## Picking out one of the crystals of space group P1 by its transverse speed of sound

The search covers 12 crystals of space group P1, looking for a transverse speed of sound of 3.57 km/s within 0.08 km/s, and each candidate is calculated individually with SevenNet-l3i5 in SevenNet 0.13.0. For each candidate, the volume per atom is known from previous calculations and is shown below.

| candidate | volume per atom (Å³) |
|---|---|
| RbKIn2B2P4H2O18 | 12.812 |
| ZrTiSi2N4O2 | 14.935 |
| Al3GaPb2O8 | 14.995 |
| La9Pd4Pt2 | 28.299 |
| Al2GaInSbP3 | 24.380 |
| Ba2AsPBr2 | 34.138 |
| Al3Ga5Te2Se2S4 | 27.072 |
| TiGe2S2O4 | 18.681 |
| ZrHf3O8 | 11.828 |
| Na4Mg2SeS3 | 26.078 |
| GaInP2N4O2 | 12.834 |
| La2YScBe4O10 | 11.050 |

In earlier results for crystals of space group P1, those with a larger volume per atom have mostly had a lower transverse speed of sound, and this guides the choice here.

The first candidate is La9Pd4Pt2, and its transverse speed of sound comes out at 0.79 km/s. The result is too low, so a crystal whose volume per atom is smaller comes next. That is ZrHf3O8 (11.828 Å³), which gives 3.19 km/s. The value falls short, so the next choice is La2YScBe4O10, whose volume per atom of 11.050 Å³ is smaller. Its result is 3.52 km/s. This is the one we were after, which ends the search after three runs.